Which of the point defects in crystals that contain gallium has the wanted maximum gap near the Fermi level

The question here is which of 10 point defects in crystals that contain gallium has a maximum gap near the Fermi level of 0.96 eV, within 0.10 eV. The maximum gap near the Fermi level is calculated with r2SCAN in the unnamed plane-wave code, one candidate at a time.

Earlier calculations provide the distance to the site's neighbours for all candidates. They are collected here.

| candidate | crystal structure | defect | mean distance to neighbours (Å) |
|---|---|---|---|
| GaAlN2 | Cm | 11.1% Sn | 2.12 |
| InGaZnO4 | R3m | Cr-doped, cell of 28 atoms | 2.05 |
| Sc2Ga5InN8 | P-42m | Pb-doped, cell of 32 atoms | 2.23 |
| MgGa2O4 | Imma | In-doped, cell of 56 atoms | 2.04 |
| AlGa7As8 | Pm | Te-doped, cell of 32 atoms | 2.70 |
| GaAlP2 | P3m1 | Hg-doped, cell of 36 atoms | 2.52 |
| GaF3 | R-3c | Hg-doped, cell of 32 atoms | 2.15 |
| Ga2SbAs | Pmm2 | 8.33% Sn | 2.61 |
| ZnGa2S4 | P-42m | P-doped, cell of 28 atoms | 2.32 |
| GaAgTe2 | I-42d | Zn-doped, cell of 32 atoms | 2.64 |

In earlier results for point defects in crystals that contain gallium, the maximum gap near the Fermi level was mostly smaller when the distance to the site's neighbours was larger. The next candidate is chosen with this in mind.

For the first candidate, In-doped MgGa2O4, the maximum gap near the Fermi level comes out as 3.30 eV. Since the result exceeds the target, the next choice is Hg-doped GaAlP2, whose distance to the site's neighbours of 2.52 Å is larger. It yields 1.67 eV. The value is too high, which points to a larger distance to the site's neighbours. The next choice, Te-doped AlGa7As8 at 2.70 Å, yields 1.01 eV. This crystal meets the target of 0.96 eV, and the search stops after three runs.